### Searching crystals of space group Cmc2_1 for a target mean nearest-neighbour distance

Among 10 crystals of space group Cmc2_1, I wanted one with a mean nearest-neighbour distance of 2.07 Å, to within 0.02 Å. The mean nearest-neighbour distance was calculated with vdW-DF-cx in SIESTA for one candidate at a time. This table gives the mean atomic mass of each candidate, known before the search.

\begin{tabular}{lr}
\hline
candidate & mean atomic mass (u) \\
\hline
Cs2PbO3 & 86.8 \\
Rb2PbO3 & 71.0 \\
Na2NiO2 & 27.3 \\
ZnGeO2 & 42.5 \\
Ga3P2N & 47.5 \\
MoP2 & 52.6 \\
GeSnS2 & 63.9 \\
GeSnSe2 & 87.3 \\
GeSnO2 & 55.8 \\
MgGeO2 & 32.2 \\
\hline
\end{tabular}

For crystals of space group Cmc2_1, earlier results point to a pattern: a higher mean atomic mass usually comes with a larger mean nearest-neighbour distance. That is what I went by here.

First candidate: GeSnS2, with 2.53 Å. Above the target, so I went to a lower mean atomic mass. Na2NiO2 (27.3 u) gives 2.07 Å. This crystal fits the target within the tolerance, and I stopped the search after two runs.